It is to be determined at which biaxial strain in the (0001) plane a volume per atom of 9.76 Å³ ± 0.01 Å³ is obtained for HfTi4CN4 (R3m). PET-OMAD-S calculations are run in UPET for this. Runs may be carried out at -2.25, -1.5, -0.75 and 0 %, and at no other settings.

A first run at -1.5 % gives 9.67 Å³. It is known that stretching a crystal usually gives it more volume. With the current value too low, the search was therefore moved to -0.75 %, which gave 9.76 Å³. With this, the target of 9.76 Å³ is met within the tolerance, and the search is ended.